Using PBEsol in GPAW, the share of Cd replaced by Mg is varied until the lattice parameter a of Cd4Te2SeS (Pmm2) lies within 0.002 Å of 4.384 Å. Runs are possible at 0, 25, 50, 75 and 100 % only, so the answer has to be one of these settings.

At 100 %, the first run yields 4.335 Å.

With the first setting already at the limit of the range and its result too low, every remaining candidate lies on one side. Next in line is 50 %, with a result of 4.384 Å.

That result lies close enough to 4.384 Å, so no further run is needed.